This search targets a maximum gap near the Fermi level of 0.76 eV, within 0.04 eV, among 8 point defects in crystals that contain silicon. Each candidate is calculated separately with r2SCAN in VASP. The table lists the change in volume per atom for every candidate, taken from previous calculations.

```
candidate   crystal structure                      defect  change in volume (%)
Si4SnC5                    Cm   P-doped, cell of 30 atoms                  3.75
Si                    diamond                    1.85% Sb                  0.95
Si5Ge6Sn                 P3m1  Al-doped, cell of 48 atoms                  0.33
ZrSiGeSnO8                 Pm                     12.5% N                  1.98
BaSi6N8O                 Imm2   V-doped, cell of 32 atoms                  2.23
Si3Sn                   P-4m2  Ga-doped, cell of 32 atoms                 -1.49
Si7Sn                   I-42m   P-doped, cell of 32 atoms                 -0.67
Si3Sn3N8                  P-6   S-doped, cell of 28 atoms                  6.51
```

Prior data on point defects in crystals that contain silicon link a larger change in volume per atom with a larger maximum gap near the Fermi level in most cases. This relation directs the search.

The first candidate is P-doped Si7Sn, with a maximum gap near the Fermi level of 0.52 eV. This is too low, so a crystal with a larger change in volume per atom follows: Al-doped Si5Ge6Sn, with 0.33 %. It gives 0.33 eV. Against expectation, the value for Al-doped Si5Ge6Sn moved away from the target, showing that change in volume per atom is not all that counts. Since the value lies below the target, we choose V-doped BaSi6N8O, a crystal with a larger change in volume per atom (2.23 %). It returns 1.26 eV. A linear estimate from the last two results places the target near a change in volume per atom of 1.21 %. The closest remaining candidate, Si with 1.85% Sb at 0.95 %, yields 0.77 eV. The search concludes with this crystal, which matches the target.